We want the pressure at which CdTe (wurtzite) has a density of 5.576 g/cm³. A deviation of up to 0.010 g/cm³ is acceptable. The calculations use PBE in VASP. Only the settings 0, 0.5, 1 and 1.5 GPa are available for the calculations.

We begin at 0 GPa. The result is 5.493 g/cm³. Physics helps here: pressure raises the density. The current value is too low. So we move to 1 GPa. Its result is 5.642 g/cm³. A linear estimate from the last two runs gives about 0.56 GPa. The nearest setting we can use is 0.5 GPa. There the value is 5.569 g/cm³. This lies within the tolerance, so we are done.